# Solution: choosing the thickness of a film with (001) faces that gives PbF2 (Pnma) its wanted electron affinity

Question: which thickness of a film with (001) faces gives PbF2 (Pnma) an electron affinity of 1.969 eV, within 0.010 eV? It is answered by runs with HSE06@PBE in GPAW 26.7.0. The crystal structures were relaxed beforehand with another method, PBE. Results can be obtained for 3.9, 7.8, 11.7 and 15.7 Å, and for no other settings.

The first run, at 7.8 Å, gives 1.997 eV. One run cannot tell which way lowers the value, so the next is at 3.9 Å. It gives 2.171 eV.

Wrong direction: the value moved away from the target, so 11.7 Å is tried on the other side and gives 1.964 eV. That result is close enough to the target of 1.969 eV, and the search stops after three runs.

All runs described above are listed below in the order in which they were made.

| thickness (Å) | electron affinity (eV) |
|---|---|
| 7.8 | 1.997 |
| 3.9 | 2.171 |
| 11.7 | 1.964 |